## Finding the biaxial strain in its plane that gives ZrPI (single layer) a chosen minimum direct gap

Goal: a minimum direct gap of 1.937 eV for ZrPI (single layer), within 0.005 eV, by choosing the biaxial strain in its plane. Method: LDA, run in CP2K 2026.2. Runs are available only at 0, +1, +2 and +3 %.

The first run, at 0 %, gives 1.847 eV.

The first run used an extreme setting. Its value is too low. Only settings on one side remain. The next run uses +2 %. It gives 1.910 eV.

The last two runs define a straight line. That line hits the target at roughly +2.9 %. The run at +3 %, the nearest setting, gives 1.938 eV.

This falls within the tolerance. No further runs are needed.

Here is the full list of runs, in the order in which they were made.

```
strain (%)  minimum direct gap (eV)
0                             1.847
2                             1.910
3                             1.938
```